Candidates: 10 crystals that contain lithium. Target maximum zone-centre phonon frequency without LO shift 385.8 cm⁻¹ ± 5.0 cm⁻¹. One calculation per candidate, PET-OMat-S, UPET. Known values of bulk modulus from previous calculations, per candidate:

```
candidate           bulk modulus (GPa)
LiMgSb (P6_3mc)                  29.94
SrLiAs (P-6m2)                   36.26
LiErTa (P6_3/mmc)                66.10
LiAlSn2P4 (I-4)                  53.42
Li4CuAgBi2 (R3m)                 41.52
LiY3Cd2Pd2 (R-3m)                49.68
Li2FeCoAs2 (P-4m2)               64.05
LiY2MgNi (Cmmm)                  37.48
Li4In2CoCu (R3m)                 50.88
Li2AgP (P6_3/mmc)                55.12
```

The choice of candidates relies on earlier results for crystals that contain lithium, in which a higher bulk modulus has mostly come with a higher maximum zone-centre phonon frequency without LO shift.

First candidate: Li4CuAgBi2. Maximum zone-centre phonon frequency without LO shift: 323.0 cm⁻¹. This is too low, so the next candidate has a higher bulk modulus: LiAlSn2P4, with 53.42 GPa. It gives 443.1 cm⁻¹. From the last two results, linearly, target at bulk modulus ≈ 47.74 GPa. LiY3Cd2Pd2 comes closest with 49.68 GPa and gives 349.4 cm⁻¹. Linear estimate puts the bulk modulus at about 51.13 GPa, so Li4In2CoCu (50.88 GPa) is next. It gives 390.5 cm⁻¹. Accepted as the crystal looked for. Total: four runs.